This section determines the pressure at which Ca3BiN (Pm-3m) attains a lattice parameter a of 4.856 Å, with a tolerance of 0.003 Å. All runs use PBEsol in CP2K. Only the settings 0, 0.5, 1 and 2 GPa can be computed.

The search starts at 0 GPa, where the value is 4.882 Å. The value so far is too high. It is known that pressure usually shortens the lattice parameters. The next setting is therefore 1 GPa, on the side this points to. It gives 4.855 Å. The result falls within the tolerance around the target. The search is complete after two runs.